The task is to find, among 10 films with (11-20) faces, a crystal whose electron affinity is 4.16 eV. A deviation of 0.02 eV is allowed. The calculations use PBE in Quantum ESPRESSO, one crystal after another.

The table lists the band gap for each candidate. These values come from earlier calculations.

| candidate | crystal structure | film | band gap (eV) |
|---|---|---|---|
| Cu3Ag2BrCl4(11-20) | R3m | 5.9 Å | 1.349 |
| Cd3TeS2(11-20) | P-3m1 | 8.0 Å | 0.343 |
| Zn3Cd2TeS4(11-20) | R3m | 6.1 Å | 1.746 |
| Al3GaSb4(11-20) | R3m | 11.0 Å | 0.580 |
| Sn4PbTe2S3(11-20) | R3m | 6.5 Å | 0.510 |
| Sb(11-20) | R-3m | 6.6 Å | 0.284 |
| Ge2SnTeSe2(11-20) | P3m1 | 6.2 Å | 0.649 |
| AlGaSbP(11-20) | P3m1 | 4.1 Å | 1.610 |
| MgCd2Te3(11-20) | P3m1 | 4.6 Å | 2.214 |
| Al4GaP5(11-20) | R3m | 7.8 Å | 1.387 |

Among films with (11-20) faces, a larger band gap mostly goes with a smaller electron affinity. This is known from earlier results, and it guides our choice. For Zn3Cd2TeS4(11-20), the first candidate, we get 3.86 eV. We are too low. A crystal with a smaller band gap should help. Cu3Ag2BrCl4(11-20) has 1.349 eV and gives 4.17 eV. This crystal is the one we were looking for.